Problem: at which biaxial strain in the (010) plane does the density of Nb2WMoS8 (Pmm2) reach 5.301 g/cm³, to within 0.020 g/cm³? We answer this with r2SCAN+D3(BJ) calculations in the unnamed code. Keep in mind that calculations are available only at -2, -1, 0, +1 and +2 %, so the answer has to be one of these settings.

Starting at 0 %, we find 5.347 g/cm³.

So far the result is too high. Recall that stretching a crystal usually lowers its density. Following that, we try +2 % next and obtain 5.163 g/cm³.

Since 0 % and +2 % bracket the target, the next run is at +1 %, in between. We obtain 5.253 g/cm³.

We have run out of settings. The results for 0 % and +1 %, two neighbours in the list, bracket the target of 5.301 g/cm³, but each misses it by more than the tolerance allows. The nearer one is 0 % with 5.347 g/cm³. Linear interpolation between the two suggests a value of about +0.5 % would hit the target.